I wanted to find the strain along [0001] under uniaxial stress at which AuSn (NiAs type) has a volume per atom of 22.90 Å³, give or take 0.02 Å³, and used r2SCAN in GPAW 26.7.0 to get there. My runs are limited to -1.5, -0.75, 0, +0.75 and +1.5 %, with nothing in between.

My first run was at 0 %, which gives 23.04 Å³. So far the value is too high. We know that stretching a crystal usually gives it more volume, so the next setting I tried was -1.5 %. It gave 22.89 Å³. That is within the tolerance, so I stopped there.